The target is a density of states near the Fermi level of 1.3 states/eV per atom, within 0.1 states/eV per atom, among 9 crystals that contain palladium. Calculations with HISS in the unnamed code were done for one candidate at a time. The geometries come from an earlier relaxation with r2SCAN. For each candidate, the known mean atomic mass is shown in the table below.

```
candidate  structure  mean atomic mass (u)
PdPt            R-3m                150.75
CuPd            R-3m                 84.98
TaPd2           Immm                131.26
AgPd            R-3m                107.15
Pd2Pt7         P-31m                175.38
NiPd2Sn4          Cm                106.62
NbPd2           Immm                101.92
NiPdGe2       P2_1/m                 77.59
AuPd            R-3m                151.69
```

Previous results indicate that, for crystals that contain palladium, those with a higher mean atomic mass tend to have a higher density of states near the Fermi level as well. I used this to select the candidates.

1. The first candidate is NiPdGe2, and its density of states near the Fermi level comes out as 0.2 states/eV per atom.
2. The value is below the target, so the next candidate has a higher mean atomic mass. This is AuPd (151.69 u), which gives 0.4 states/eV per atom.
3. Since the result is too low, I moved to Pd2Pt7, whose mean atomic mass is higher at 175.38 u, and this gives 1.2 states/eV per atom.

This is within the tolerance, so this crystal is the one that was being looked for.